## Worked example: searching sheets that contain iodine for a given electron affinity

Using Quantum ESPRESSO and PBE+D3(BJ), the electron affinity of 12 sheets that contain iodine is calculated candidate by candidate until one reaches 3.89 eV within 0.04 eV. For each candidate, the band gap from earlier calculations is listed here.

| candidate | form | band gap (eV) |
|---|---|---|
| HgI2 | 5 layers | 1.2 |
| AuI | 3 layers | 1.4 |
| CdGeI6 | single layer | 0.4 |
| AsI3 | single layer | 2.2 |
| AgI | 3 layers | 1.5 |
| CdGeI4 | 2 layers | 1.9 |
| CdPbI4 | single layer | 2.3 |
| BiIO | single layer | 1.6 |
| SnPb3I8 | single layer | 2.2 |
| PbI2 | 3 layers | 2.3 |
| Sb2SeSI2 | 2 layers | 1.4 |
| BiSbS2I2 | 2 layers | 1.6 |

To guide the choice, we use a trend from earlier results for sheets that contain iodine: those with a larger band gap mostly have a smaller electron affinity.

The first candidate is BiSbS2I2, whose electron affinity comes out as 4.57 eV. Too high, then. Next is AsI3, whose band gap of 2.2 eV is larger, and it yields 3.91 eV. This is the crystal we were looking for, so the search ends.